### Elastic constant C33 screening of crystals that contain barium

Among 13 crystals that contain barium, we look for one whose elastic constant C33 equals 63 GPa within 8 GPa. VASP 6.6.1 calculates the elastic constant C33 at the PBEsol level for one candidate at a time.

Earlier calculations give the formation energy of each candidate, as listed below.

<table>
<tr><th>candidate</th><th>structure</th><th>formation energy (eV/atom)</th></tr>
<tr><td>Ba2VSbO6</td><td>P4/mmm</td><td>-2.4154</td></tr>
<tr><td>Ba2ZrO4</td><td>I4/mmm</td><td>-3.1814</td></tr>
<tr><td>BaMgSi</td><td>P4/nmm</td><td>-0.4352</td></tr>
<tr><td>BaZnC2O6</td><td>R-3m</td><td>-1.9038</td></tr>
<tr><td>BaPdTe</td><td>I4_1md</td><td>-1.1984</td></tr>
<tr><td>BaNaZr2O6</td><td>P4/mmm</td><td>-2.9267</td></tr>
<tr><td>BaTaPO2</td><td>P4/mmm</td><td>-2.0200</td></tr>
<tr><td>Ba2TiSnO6</td><td>P4mm</td><td>-2.7712</td></tr>
<tr><td>Ba2TiPbO6</td><td>P4mm</td><td>-2.4948</td></tr>
<tr><td>BaCa2Sb2</td><td>P-3m1</td><td>-1.0573</td></tr>
<tr><td>BaCuSF</td><td>P4/nmm</td><td>-2.1147</td></tr>
<tr><td>BaMoP2O8</td><td>P-3m1</td><td>-2.4410</td></tr>
<tr><td>BaMg2As2</td><td>P-3m1</td><td>-0.9564</td></tr>
</table>

The choice draws on earlier results for crystals that contain barium: where the formation energy is higher, the elastic constant C33 is mostly lower.

First, BaMoP2O8 yields 82 GPa. To bring the value down, we pick a crystal with a higher formation energy, BaCuSF at -2.1147 eV/atom. It gives 100 GPa. BaCuSF breaks the rule of thumb and moves the value away from the target. Other factors besides formation energy clearly matter, so the search proceeds. To bring the value down, we pick a crystal with a higher formation energy, BaZnC2O6 at -1.9038 eV/atom. It gives 92 GPa. The linear estimate from the last two results points to a formation energy near -1.1393 eV/atom. We take BaPdTe (-1.1984 eV/atom), the nearest of those left, and get 119 GPa. The result for BaPdTe moves away from the target, against the rule of thumb, so formation energy is not the only factor. The search continues. To bring the value down, we pick a crystal with a higher formation energy, BaMgSi at -0.4352 eV/atom. It gives 60 GPa. That value meets the target, which identifies this crystal and ends the search.